The aim here is to find the pressure at which the density of TaPtGe (P4/nmm) reaches 14.687 g/cm³, within 0.030 g/cm³. Calculations with PBE in Quantum ESPRESSO provide the answer. Runs are available at 0, 2, 4 and 6 GPa and at no other settings.

The first run, at 0 GPa, gives 14.302 g/cm³. It is known that pressure raises the density. Since the value found so far is too low, the search shifts accordingly to 2 GPa, where the result is 14.491 g/cm³.

A linear estimate from the last two runs points to roughly 4.1 GPa, so the next run uses the nearest available setting, 4 GPa, and yields 14.677 g/cm³. The result sits close enough to the target to count as a hit, and the search finishes after three runs.